The candidates are 8 crystals that contain sulfur, and the target is a transverse speed of sound of 2.4 km/s, within 0.1 km/s. Calculations with PBE in the unnamed code treat them one at a time. For each candidate, the volume per atom is known from earlier calculations and appears in the following table.

\begin{tabular}{lr}
\hline
candidate & volume per atom (Å³) \\
\hline
ZnBe3Te2S2 (R3m) & 20.0 \\
ZnCd3Se3S (R3m) & 27.1 \\
OsS2 (Pa-3) & 15.1 \\
Sc2B2S5O (C2) & 17.6 \\
Ga2HgS4 (I-4) & 23.7 \\
Cd2HgSe2S (I-4m2) & 28.7 \\
CaTiSO2 (P3m1) & 14.2 \\
ZnHg2S3 (Imm2) & 24.4 \\
\hline
\end{tabular}

Earlier results for crystals that contain sulfur show that those with a larger volume per atom mostly have a lower transverse speed of sound, and this guides the choice of candidates.

First, ZnHg2S3 is calculated, giving a transverse speed of sound of 1.8 km/s. Since the result falls short of the target, the next choice is ZnBe3Te2S2, whose volume per atom of 20.0 Å³ is smaller. It yields 3.1 km/s. Following a straight line through the two latest results, the target lies at a volume per atom near 22.4 Å³, so Ga2HgS4 (23.7 Å³), the nearest remaining candidate, is tried and gives 2.1 km/s. At this point the search is closed without a result. Its guiding rule and the values obtained so far require volume per atom between 20.0 Å³ and 23.7 Å³. The untried candidates all lie outside this window. The nearest computed value was Ga2HgS4's, at 2.1 km/s.